Which of 13 crystals that contain lead has a band gap of 1.04 eV, within 0.10 eV? We calculate the band gap for one candidate at a time, with r2SCAN+rVV10 in VASP. Earlier calculations give the following formation energy for the candidates:

| candidate | formation energy (eV/atom) |
|---|---|
| Si4Ge2PbC3 (R3m) | 0.1220 |
| PbO (Pbcm) | -1.3020 |
| Nb6SnPb (Pm-3) | -0.1189 |
| GeSn3Pb4 (Cm) | 0.1876 |
| WPbSe2S2 (P3m1) | -0.1554 |
| ZnPb2H6 (P2_1/c) | 0.3274 |
| GePbSe2 (P4mm) | -0.2287 |
| HgPbSe2 (Cm) | -0.3098 |
| GePbC2 (P-6m2) | 1.5925 |
| PbTe (rock salt) | -0.5074 |
| YPbPS (P4/mmm) | -1.2820 |
| ZrTiPb2O6 (Fm-3m) | -2.7196 |
| Ba2TiPbO6 (P4/mmm) | -2.7565 |

Earlier results for crystals that contain lead show that those with a higher formation energy mostly have a smaller band gap. This guides the choice.

Run 1, Nb6SnPb: 0.00 eV. Too low. We move to a lower formation energy and take PbO (-1.3020 eV/atom), which gives 2.40 eV. A straight line through the last two results meets the target at a formation energy of about -0.6316 eV/atom, so we calculate PbTe, the nearest remaining at -0.5074 eV/atom, and get 1.03 eV. This crystal is therefore the one looked for. Search complete after three runs.